Which of the crystals that contain rhenium reaches a given formation energy

We calculate the formation energy of 14 crystals that contain rhenium one by one with PBEsol in CP2K until one reaches -1.975 eV/atom within 0.100 eV/atom. The following table shows the mean nearest-neighbour distance of each candidate, taken from earlier calculations.

| candidate | structure | mean nearest-neighbour distance (Å) |
|---|---|---|
| ZnAgRe2 | P4/mmm | 2.61 |
| ReBiO4 | Cmcm | 2.00 |
| Re3Si | Pm-3n | 2.48 |
| OsRe2B2 | P4/mbm | 2.13 |
| FeRe2B2 | P4/mbm | 2.08 |
| Re2WO9 | P-3m1 | 1.87 |
| Cr3Re | P4/mmm | 2.51 |
| GaAgRe2 | P4/mmm | 2.63 |
| Zr3TiRe8 | P3m1 | 2.72 |
| Re2W5 | C2/m | 2.68 |
| CsReO4 | I4_1/amd | 1.96 |
| RuRe2B2 | P4/mbm | 2.12 |
| Pt9Re | P-6m2 | 2.73 |
| ReMo3 | P4/mmm | 2.70 |

For crystals that contain rhenium, earlier results link a larger mean nearest-neighbour distance to a mostly higher formation energy, and the search relies on this link.

Our first calculation, for OsRe2B2, gives a formation energy of -0.090 eV/atom.

To bring the result down, we take a crystal with a smaller mean nearest-neighbour distance, namely Re2WO9 at 1.87 Å. Its result is -1.966 eV/atom.

This crystal meets the target of -1.975 eV/atom, and the search stops.